Using CP2K 2026.2 with optB88-vdW, we search for the biaxial strain in the (001) plane giving HfTiCN (P4/mmm) a Fermi velocity of 6.638 ×10⁵ m/s, within 0.008 ×10⁵ m/s. Runs can only be done at 0, +0.5, +1 and +1.5 %.

First, at 0 %: 6.698 ×10⁵ m/s.

Because the first run already sat at one end of the range and came out too high, the search can only move to one side. With +0.5 %, the result is 6.641 ×10⁵ m/s.

Since this falls within the tolerance, no further run is needed.